Which of 10 films with (11-20) faces that contain tellurium has a band gap of 1.85 eV, within 0.07 eV? To find out, I calculated the band gap with PBE in GPAW 26.7.0 for one candidate after another.

From earlier calculations I already have the mean nearest-neighbour distance of every candidate. They are listed here:

```
candidate          crystal structure                     film  mean nearest-neighbour distance (Å)
ZnCd2TeSe2(11-20)               P3m1                    4.4 Å                                 2.54
Al2TeC(11-20)                    R3m                    9.2 Å                                 2.11
SnPbTeSe(11-20)                  R3m                    4.5 Å                                 2.85
YTe(11-20)                 NiAs type                    8.5 Å                                 3.02
HgSbTe2(11-20)                 P-6m2                    7.7 Å                                 2.89
SnPbTe3(11-20)                   R3m                    6.5 Å                                 2.88
Ge2PbTe3(11-20)                    –  13 Å, Pb at the surface                                 2.91
ZrTe(11-20)                NiAs type                    3.7 Å                                 2.93
Sc2Te2Se(11-20)                P-6m2                    6.5 Å                                 2.71
NaBiTeSe(11-20)                  R3m                    8.7 Å                                 2.83
```

For films with (11-20) faces that contain tellurium, the earlier data suggest a pattern: the mean nearest-neighbour distance and the band gap mostly move in opposite directions. So when I needed a smaller band gap, I looked at candidates with a larger mean nearest-neighbour distance.

The first candidate was ZrTe(11-20). Its band gap came out as 0.00 eV.

That is too low, so I moved to a crystal with a smaller mean nearest-neighbour distance: ZnCd2TeSe2(11-20), at 2.54 Å. It gave 1.97 eV.

To bring the value down, I turned to a crystal with a larger mean nearest-neighbour distance. That was Sc2Te2Se(11-20), at 2.71 Å, which gave 0.00 eV.

The search ended with no crystal found. From the rule I followed and the values collected so far, I expected the mean nearest-neighbour distance of the wanted crystal to fall between 2.54 Å and 2.71 Å. No candidate left untried has a mean nearest-neighbour distance in that interval. Of the crystals I did compute, ZnCd2TeSe2(11-20) came closest, with 1.97 eV.